## Matching a target effective electron mass among crystals of space group Cm

Which of 8 crystals of space group Cm has an effective electron mass of 0.19 mₑ, within 0.02 mₑ? The effective electron mass is calculated with r2SCAN in VASP 6.6.1, one candidate at a time.

The table below shows each candidate's band gap, as found in earlier calculations.

```
candidate       band gap (eV)
BaSrTi2O6                 2.5
AlGa2Cd3As3Se3            1.0
Al3Sb2As                  1.2
MgCd5S6                   1.9
Ge4Sn3Te6Se               0.4
ZrSnPb2Se6                1.0
Hf2GeSnO8                 3.2
La3AlO6                   3.5
```

Earlier results for crystals of space group Cm show that those with a larger band gap mostly have a larger effective electron mass, which helps guide the choice. The first candidate is AlGa2Cd3As3Se3, with an effective electron mass of 0.07 mₑ. Since the value falls short, we turn to Al3Sb2As, with a larger band gap of 1.2 eV. The result is 0.14 mₑ. The result is below the target. Moving to a larger band gap, we try BaSrTi2O6 (2.5 eV), which gives 0.82 mₑ. Too high, so the next pick has a smaller band gap. That is MgCd5S6, at 1.9 eV, and it comes out at 0.18 mₑ. This is the crystal we were looking for, found after four runs.